Finding a crystal with a set volume per atom among crystals that contain zinc

This search runs through 14 crystals that contain zinc one by one. It stops at a volume per atom of 11.60 Å³, within 0.80 Å³. All calculations use PET-OMAD-S in UPET 0.3.1. The mean atomic mass of all candidates is already at hand:

| candidate | mean atomic mass (u) |
|---|---|
| ZnAu3 (Cu3Au type) | 164.1 |
| Zn6TeS5 (P31m) | 56.7 |
| LiZnPTe4 (I-4) | 87.7 |
| Zn2CuAg (P4/mmm) | 75.5 |
| MgZnAu2Pt8 (Cm) | 170.4 |
| ZnCuS2 (C2/m) | 48.3 |
| Zn3Pt3Ge2 (R3m) | 115.8 |
| Mg2ZnCd3S6 (P2/m) | 53.6 |
| ZnAl4SnO8 (C2/m) | 30.0 |
| ZnHgS2 (P3m1) | 82.5 |
| MgZnSnO4 (Imma) | 38.9 |
| MgZn3O4 (P-4m2) | 35.6 |
| ZnCd5Te6 (P3m1) | 116.1 |
| Zn2CuAu (Heusler) | 97.8 |

Earlier results for crystals that contain zinc show a trend. Those with a higher mean atomic mass mostly have a larger volume per atom. This guides the choice. ZnHgS2 is calculated first. It gives 22.09 Å³. That is too high. The next candidate has a lower mean atomic mass: ZnAl4SnO8, at 30.0 u. It gives 10.53 Å³. Linear estimate for the mean atomic mass: about 34.9 u. Nearest remaining candidate: MgZn3O4, at 35.6 u. Result: 11.83 Å³. The result matches 11.60 Å³. This crystal is the answer.